# Search over biaxial strain in the (001) plane for a target mean nearest-neighbour distance of Ru5Mo3 (Pmm2)

It is to be determined at which biaxial strain in the (001) plane the mean nearest-neighbour distance of Ru5Mo3 (Pmm2) is 2.667 Å, with a tolerance of 0.004 Å. PBE calculations in VASP are used for this. Runs are possible at -3, -1.5, 0, +1.5 and +3 % and at no other settings.

A first run was made at 0 %, giving 2.693 Å.

The result so far is too high. Given that stretching a crystal usually moves its atoms apart, the appropriate next setting is -3 %, and the value obtained with it is 2.644 Å.

A straight line through the last two runs reaches the target at about -1.6 %. The nearest available setting, -1.5 %, was run next and gave 2.667 Å.

The value is accepted, since it falls within the tolerance of the target. The search ends after three runs.